# Finding a crystal with a given density among crystals with the half-Heusler structure that contain silicon

This search asks which of 12 crystals with the half-Heusler structure that contain silicon reaches a density of 3.526 g/cm³, within 0.300 g/cm³. We use LAK in VASP and calculate one candidate at a time. The mean atomic mass is already known for every candidate and is listed in the table below.

\begin{tabular}{lr}
\hline
candidate & mean atomic mass (u) \\
\hline
LiAlSi & 20.67 \\
NbNiSi & 59.89 \\
LiInSi & 49.95 \\
TiPtSi & 90.34 \\
HfNiSi & 88.42 \\
VNiSi & 45.91 \\
TiNiSi & 44.88 \\
TiMoSi & 57.30 \\
NiSiGe & 53.14 \\
TaNiSi & 89.24 \\
HfPtSi & 133.89 \\
LiGaSi & 34.92 \\
\hline
\end{tabular}

A useful guide here comes from earlier results for crystals with the half-Heusler structure that contain silicon. In these, a higher mean atomic mass is mostly found together with a higher density, and we chose candidates accordingly.

1. The first candidate is TaNiSi, and its density comes out as 9.679 g/cm³.
2. The result is above the target. Following the rule of thumb, we turn to a lower mean atomic mass and try LiAlSi (20.67 u), which gives 1.988 g/cm³.
3. A straight line through the last two results puts the target at a mean atomic mass of about 34.38 u. Of the candidates left, LiGaSi comes nearest, with 34.92 u, and it gives 3.368 g/cm³.

With this result the crystal meets the requirement, and the search stops.